Search among crystals that contain zinc for a given minimum direct gap

The task is to find, among 9 crystals that contain zinc, one with a minimum direct gap of 1.3 eV within 0.1 eV. Candidates are calculated one by one with PBE in SIESTA 5.4.2. Earlier calculations give the volume per atom of each candidate:

| candidate | volume per atom (Å³) |
|---|---|
| Sr2ZnMoO6 (I4/m) | 12.855 |
| MgZn2In2O6 (R3m) | 13.399 |
| Mg2ZnCdO4 (P4/mmm) | 11.138 |
| ZnBe3O4 (I-42m) | 8.166 |
| Ba2ZnN2 (I4/mmm) | 22.935 |
| MgZnSe2 (Cm) | 25.778 |
| Zn3HgTe4 (R3m) | 32.401 |
| MgZn5O6 (P3m1) | 12.271 |
| Zn4SeS3 (P-43m) | 20.890 |

The search is guided by a trend seen in earlier results for crystals that contain zinc: where the volume per atom is larger, the minimum direct gap is mostly smaller.

1. The calculation for Sr2ZnMoO6 comes first and yields 2.3 eV.
2. Too high, so the search moves to a larger volume per atom. The choice is Ba2ZnN2, with 22.935 Å³, which gives 0.6 eV.
3. A straight line through the two latest results gives about 18.784 Å³ for the volume per atom. The nearest candidate left, Zn4SeS3 at 20.890 Å³, gives 1.9 eV.

No untried candidate has a volume per atom between 20.890 Å³ and 22.935 Å³, the range in which the results and the search rule place the wanted crystal. The search therefore stops without a find. Of the crystals computed, Zn4SeS3 came closest, at 1.9 eV.